Searching among crystals that contain arsenic for a given band gap

The task was to find which of 9 crystals that contain arsenic had a band gap of 4.443 eV, within 0.200 eV. The band gap was calculated with rSCAN in GPAW for one candidate at a time. The atomic positions and cell shapes came from an earlier relaxation with r2SCAN.

For all candidates, the mean atomic mass was already available, as shown in the table.

\begin{tabular}{lrr}
\hline
candidate & structure & mean atomic mass (u) \\
\hline
ScAsO4 & I4\_1/amd & 30.65 \\
Al3GaSb2As2 & Cmm2 & 68.00 \\
Sc2AsPO8 & I-4m2 & 26.98 \\
GaInAsN & P3m1 & 68.37 \\
GaAs & rock salt & 72.32 \\
GaBSbAs & Pmm2 & 69.30 \\
Al2GaAsP2 & Imm2 & 43.43 \\
Ga2In4As5P & Cm & 83.69 \\
Al3Sb2As & P3m1 & 66.56 \\
\hline
\end{tabular}

The choice was guided by earlier results for crystals that contain arsenic, in which a higher mean atomic mass was mostly found together with a smaller band gap. First, Al3Sb2As was calculated, giving a band gap of 0.803 eV. This was too low, so a crystal with a lower mean atomic mass was chosen next: ScAsO4, whose mean atomic mass was 30.65 u. It gave 4.557 eV. The result was within the tolerance, so this crystal was the one looked for.